Finding the biaxial strain in the (0001) plane at which NaInSe2 (R-3m) reaches a set volume per atom

The aim is the biaxial strain in the (0001) plane at which the volume per atom of NaInSe2 (R-3m) comes to 24.401 Å³, within 0.050 Å³. The runs use PBEsol in GPAW. The accessible settings are limited to 0, +1.2, +2.4 and +3.6 %.

A first calculation at +3.6 % returns 24.754 Å³.

The value so far is too high. Since stretching a crystal usually gives it more volume, the next run uses +1.2 %, which gives 24.062 Å³.

A straight line through the last two runs reaches the target at about +2.4 %. The nearest available setting, +2.4 %, gives 24.412 Å³.

This matches the target within the tolerance. The search ends here, after three runs.